The question is which biaxial strain in the (001) plane gives Cd4Te3Se (P-43m) a volume per atom of 32.35 Å³, to within 0.05 Å³. I answered it with bond-order calculations in LAMMPS 22 Jul 2025. Runs are only available at -1.6, -0.8, 0, +0.8 and +1.6 %.

A first run at -0.8 % gives 32.08 Å³. Stretching a crystal usually gives it more volume. With the current value too low, that points to 0 %, and the run there gives 32.32 Å³. That is within the tolerance, so the search stops here.